Task: find the biaxial strain in the (0001) plane that gave ScGaGe2Te5 (P3m1) a volume per atom of 29.881 Å³, to within 0.030 Å³. The calculations were done with rVV10 in the unnamed code. The available settings were -1, 0, +1 and +2 %, and no calculations were made between or beyond them.

The first run, at 0 %, gave 29.495 Å³.

At this stage the value was too low. It is known that stretching a crystal usually gives it more volume. The search therefore continued with +2 %, and the result was 29.899 Å³.

The value was within the tolerance of the target, which ended the search.